### Crystals that contain cadmium screened for a target band gap

Which of the 16 crystals that contain cadmium reaches a band gap of 1.0 eV, within 0.2 eV? The candidates are calculated in turn with HSE06@PBE, using GPAW. All structures were first relaxed with r2SCAN, and the calculations were then performed on them.

Each candidate's mean atomic mass is available beforehand and is shown in the table.

```
candidate      structure  mean atomic mass (u)
MgCdS2O8            Amm2                    27
CdPbSeS           P6_3mc                   108
Zn2CdSe3          Cmc2_1                    80
CdF2              P3_121                    50
CdHg5Te6              P1                   157
Mg3CdSe4              Cm                    63
Cd2SeS            P6_3mc                    84
Mg3CdSe2S2            Pm                    51
Sr2CdSi2O7       P-42_1m                    38
Zn6Cd6TeSe2S9       P31m                    68
In2CdS4              I-4                    67
MgCdSiGeO6            R3                    33
MgCdGe2O4             Pm                    43
CaMg2ZnCd2Se6         Cm                    71
MgZn2CdTe2Se2       Cmm2                    85
Zn2Cd2TeS3          P3m1                    72
```

Among crystals that contain cadmium, a higher mean atomic mass has mostly been found together with a smaller band gap in earlier results. The search makes use of this.

1. For CaMg2ZnCd2Se6, taken first, the result is 2.4 eV.
2. The result exceeds the target. The next candidate therefore has a higher mean atomic mass: CdPbSeS (108 u), which gives 1.7 eV.
3. A straight line through the last two results puts the target at a mean atomic mass of about 145 u. Of the remaining candidates, CdHg5Te6 comes nearest (157 u), and it gives 1.0 eV.

Since this is within the tolerance, this crystal is the one that was looked for.